Question: at which biaxial strain in the (100) plane does the band gap of SrZrAl6O12 (C2) reach 3.449 eV, within 0.020 eV? Calculations with PBE in GPAW 26.7.0 answer it. We can run at -3, -2, -1 and 0 % only.

Starting at -1 % gives 3.339 eV. This is below the target. With a single run the direction is unclear, so 0 % is tried next: 3.217 eV. Drawing a straight line through the last two results puts the target near -1.9 %. The closest available setting is -2 %, which gives 3.457 eV. This is within tolerance of the target, so the search ends.